## Setting the volume per atom of CdS (wurtzite) by biaxial strain in the (0001) plane

Objective: find the biaxial strain in the (0001) plane at which the volume per atom of CdS (wurtzite) reaches 24.572 Å³, within 0.040 Å³. Method: Stillinger-Weber calculations in LAMMPS 22 Jul 2025. Only the settings -0.75, 0, +0.75 and +1.5 % can be run.

The search starts at 0 %, which gives 24.833 Å³.
Value so far: too high. Known behaviour: stretching a crystal usually gives it more volume. Next setting: -0.75 %, result 24.550 Å³.
The result meets the target of 24.572 Å³ within tolerance. The search ends after two runs.
Interpolation between the runs puts exactly 24.572 Å³ at about -0.692 %.